## Adjusting uniaxial strain along z to reach a target energy above the undeformed crystal in Nb (bcc)

Calculations with r2SCAN in the unnamed plane-wave code are used to find at which uniaxial strain along z the energy above the undeformed crystal of Nb (bcc) equals 5.8 meV/atom, within 0.6 meV/atom. Calculations are available only at +0.5, +1, +1.5, +2, +2.5 and +3 %.

Starting at +2.5 %, the result is 8.5 meV/atom. The value found up to this point is too high. The energy rises as the crystal is deformed further, so the search moves to +1.5 %, where the result is 3.1 meV/atom. Since the target falls between the values at +1.5 % and +2.5 %, a run is made at +2 %, which lies in between. It gives 5.5 meV/atom. The result is within the tolerance, and with that the search is complete after three runs.